We have 13 films that contain germanium to choose from. We want one with an ionisation energy of 6.9 eV, give or take 0.1 eV. Each candidate is calculated in turn with LDA in Quantum ESPRESSO. We already know the band gap of each candidate from earlier calculations:

| candidate | crystal structure | film | band gap (eV) |
|---|---|---|---|
| GeSn2C(11-20) | R3m | 3.9 Å | 0.483 |
| ZnGeN2(100) | Pna2_1 | 10.8 Å | 1.099 |
| Si2GeSn(100) | Pmma | 4.0 Å, H-capped | 1.113 |
| Sc2GeTe3Se(010) | Imm2 | 5.7 Å | 0.344 |
| Cs2GeCl6(111) | – | 11 Å, Cs at the surface | 2.096 |
| SiGeO4(100) | Pmn2_1 | 8.3 Å | 1.290 |
| CsLiGeCl6(111) | – | 11 Å, Li at the surface | 1.757 |
| SiGe4(100) | C2/m | 17.1 Å, H-capped | 0.665 |
| SiGe3(10-10) | P6_3mc | 13.6 Å, H-capped | 0.565 |
| Si2Ge5C(11-20) | P3m1 | 9.4 Å | 0.155 |
| SiGeN2O(010) | Cc | 11.2 Å | 2.433 |
| SiGe(001) | Pmma | 5.5 Å, H-capped | 1.693 |
| Si2GeC(11-20) | P3m1 | 3.4 Å | 0.608 |

We can lean on earlier results for films that contain germanium. In those, crystals with a larger band gap mostly had a higher ionisation energy. The choice follows this trend. The first candidate is Cs2GeCl6(111). Its ionisation energy comes out as 6.7 eV. We are below the target. So we look for a larger band gap. SiGeN2O(010), at 2.433 eV, gives 6.9 eV. The calculation for SiGeN2O(010) gives 6.9 eV, which meets the target. The search took two runs.